Our aim is to tune the biaxial strain in the (001) plane until the minimum direct gap of MgO (rock salt) equals 4.47 eV within 0.02 eV, with every step computed using LDA in SIESTA 5.4.2. Runs can be made at 0, +0.8, +1.6 and +2.4 %, but not at values in between or beyond these.

The first run, at +0.8 %, gives 4.72 eV. This is too high, and a single run does not tell us which way to move, so a second run is made at 0 %. It gives 4.84 eV.

From the last two points, a straight line hits the target at about +2.47 %. Running at +2.4 %, as close as the settings allow, yields 4.46 eV. This lies within the tolerance of the target, so the search ends here.